Candidate by candidate, PET-OMat-S calculations in UPET 0.3.1 test 11 crystals that contain tantalum for a density within 0.200 g/cm³ of 12.306 g/cm³. The following table gives the known mean atomic mass of each candidate.

| candidate | structure | mean atomic mass (u) |
|---|---|---|
| Ta4W3 | R3m | 182 |
| Mg2ScTaS6 | Fm-3m | 47 |
| Ta2MoN3 | P-6 | 83 |
| Ta2Nb2Si3Ge | Pm | 88 |
| Ta3Ni4 | R-3 | 111 |
| Ta5N6 | P6_3/mcm | 90 |
| ScTaPb2O6 | Pmm2 | 74 |
| Zr3Ta2CN4 | Amm2 | 70 |
| TiTaNb2Co4 | Amm2 | 81 |
| TiTa3C2 | P3m1 | 102 |
| TaVC2 | P4/mmm | 64 |

Earlier data on crystals that contain tantalum suggest that the mean atomic mass and the density rise together: a higher mean atomic mass mostly comes with a higher density. The choice of candidates follows this.

1. TaVC2 goes first, with a density of 10.318 g/cm³.
2. Since the value lies below the target, we choose TiTaNb2Co4 for its higher mean atomic mass, 81 u. Its result is 9.652 g/cm³.
3. The value for TiTaNb2Co4 moves the wrong way. Other factors besides the mean atomic mass are at work, so we keep searching. To raise the value, we try Ta3Ni4, with a mean atomic mass of 111 u, which is higher. It returns 13.209 g/cm³.
4. The last two results, joined by a straight line, suggest a mean atomic mass of about 103 u. Among those left, TiTa3C2 (102 u) fits best. Its result is 12.367 g/cm³.

This crystal fits the target, and the search finishes after four runs.